We searched for the biaxial strain in the (0001) plane that brings the volume per atom of ScGaCu2O4 (P312) to 11.477 Å³ within 0.040 Å³, using PET-OMAD-S in UPET. No setting other than -1.5, 0, +1.5 and +3 % can be run.

At 0 %, the starting value is 11.742 Å³. Because stretching a crystal usually gives it more volume, a result that is too high points to -1.5 %. That run gives 11.484 Å³. The target, 11.477 Å³, is met within tolerance, and the search ends.